Control of volume per atom in ZrHfSiO6 (P2) by pressure

The objective is a volume per atom of 20.136 Å³ for ZrHfSiO6 (P2), to within 0.020 Å³, by adjusting the pressure. Each run is a PBEsol calculation in SIESTA. Calculations are available only at the following settings: 0, 0.5, 1, 1.5 and 2 GPa.

The first run, at 0 GPa, gives 20.635 Å³. The value so far is too high. Since pressure lowers the volume per atom, the next run uses 1 GPa, which gives 20.385 Å³.

The linear estimate based on the last two runs is approximately 2.00 GPa. The closest setting that can be used is 2 GPa, and it yields 20.141 Å³. This satisfies the tolerance, and the search is concluded.